## Finding the pressure that gives GaHgCl4 (P-1) the wanted band gap

At which pressure does GaHgCl4 (P-1) have a band gap of 4.87 eV? We accept a deviation of 0.02 eV. The calculations use G0W0@r2SCAN in VASP 6.6.1. The structures used here come from an earlier relaxation with HSE06+D3, which is another method. Only the settings 0, 1, 2 and 4 GPa can be used for the runs.

The first run is at 0 GPa. It gives 5.19 eV. Our first run took an end setting. The value came out too high. So we can only move in one direction. We try 2 GPa and get 4.87 eV. This is within the tolerance, so the search ends.